We want to find which of 15 films with (101) faces has a work function of 4.48 eV, within 0.08 eV. We calculate the work function for one candidate at a time with PBE in the unnamed plane-wave code. Earlier calculations give the mean nearest-neighbour distance of each candidate, as listed below.

```
candidate,crystal structure,film,mean nearest-neighbour distance (Å)
TiCu(101),P4/nmm,11.1 Å,2.583
MgZnPd2(101),–,"9 Å, Mg at the surface",2.629
Sr2Cu6P5(101),I4/mmm,8.1 Å,2.438
CrSb2(101),I4/mcm,6.5 Å,2.750
Na2Zn(101),I4/mcm,9.0 Å,2.911
Cu3SeO2(101),–,"8 Å, Se at the surface",1.989
NiPt(101),P4/mmm,4.3 Å,2.595
ZnPd(101),P4/mmm,13.3 Å,2.639
FeNi(101),P4/mmm,8.2 Å,2.476
In2Ag(101),I4/mcm,6.6 Å,2.891
NaBi(101),P4/mmm,14.1 Å,3.306
PtRh(101),P4/mmm,11.3 Å,2.732
KFe2As2(101),I4/mmm,7.2 Å,2.519
Zr2Al(101),I4/mcm,4.2 Å,2.832
LaMn2Si2(101),I4/mmm,3.8 Å,2.497
```

The choice follows a trend from earlier results. In films with (101) faces, the work function is mostly smaller when the mean nearest-neighbour distance is larger.

Our first calculation treats In2Ag(101) and gives a work function of 3.97 eV. To raise the result, we look for a crystal with a smaller mean nearest-neighbour distance. PtRh(101), at 2.732 Å, gives 5.39 eV. A linear estimate from the last two results points to a mean nearest-neighbour distance of about 2.834 Å. Zr2Al(101) comes closest among those left, with 2.832 Å, and gives 3.84 eV. From a linear estimate based on the last two results, we expect the target near a mean nearest-neighbour distance of 2.791 Å. The nearest remaining candidate is CrSb2(101), at 2.750 Å, which yields 4.47 eV. That is close enough to 4.48 eV, and the search ends with this crystal.